Sought is the strain along [001] under uniaxial stress that brings the volume per atom of V3Mn (Cmmm) to 12.691 Å³, to within 0.006 Å³, as calculated with PBE in VASP. Runs can be done only at -1.2, 0, +1.2 and +2.4 %.

The first run, at 0 %, gives 12.649 Å³. The value so far is too low. Since stretching a crystal usually gives it more volume, the next setting is +2.4 %, which gives 12.733 Å³.

A straight line through the last two runs reaches the target at about +1.2 %. The nearest available setting is +1.2 %, which gives 12.692 Å³. This is within the tolerance, so the search ends here.